Dependence of the lattice parameter c of ScAlN2 (P-4m2) on pressure

Calculations with PBEsol in VASP 6.6.1 locate the pressure that brings the lattice parameter c of ScAlN2 (P-4m2) to 4.6349 Å, within 0.0020 Å. Values exist only at 0, 1.5, 3 and 4.5 GPa, with no intermediate settings.

The search starts at 0 GPa, with 4.6486 Å. The value so far is too high. Since pressure usually shortens the lattice parameters, the next run uses 1.5 GPa, which gives 4.6362 Å. The result matches the target of 4.6349 Å within the tolerance, so the search ends after two runs.